The task is to find, among 11 films with (100) faces, a crystal whose electron affinity is 2.86 eV to within 0.06 eV. Each candidate is calculated separately using GPAW 26.7.0 with PBE.

Here are the known values of the band gap for the candidates, taken from earlier calculations.

| candidate | crystal structure | film | band gap (eV) |
|---|---|---|---|
| Li3Be5Ag2As5(100) | – | 9 Å, Ag at the surface | 0.5 |
| SiGe5(100) | Imm2 | 8.1 Å, H-capped | 1.0 |
| In3Sb2P(100) | I-4m2 | 6.8 Å | 0.2 |
| HfGeO4(100) | Cmmm | 6.6 Å | 1.5 |
| Si2Sn(100) | C2/m | 6.2 Å, H-capped | 1.1 |
| Al5P4N(100) | Imm2 | 7.5 Å | 1.5 |
| Na4MgTe2Cl2(100) | I4/mmm | 11.8 Å | 1.4 |
| MgSiO3(100) | C2/m | 6.3 Å | 4.8 |
| Ge3Sn(100) | Pmn2_1 | 6.3 Å, H-capped | 1.7 |
| MgZnTe2(100) | Pmn2_1 | 8.9 Å | 2.3 |
| CsGaS2(100) | C2/c | 10.7 Å | 2.5 |

Earlier results for films with (100) faces show that those with a larger band gap mostly have a smaller electron affinity, and I used this to guide my choice. First I calculated HfGeO4(100), and the electron affinity is 6.50 eV. Since the result is too high, I moved to MgSiO3(100), whose band gap is larger at 4.8 eV. The result is 2.87 eV. With this result, I have found the crystal I was looking for, after two runs.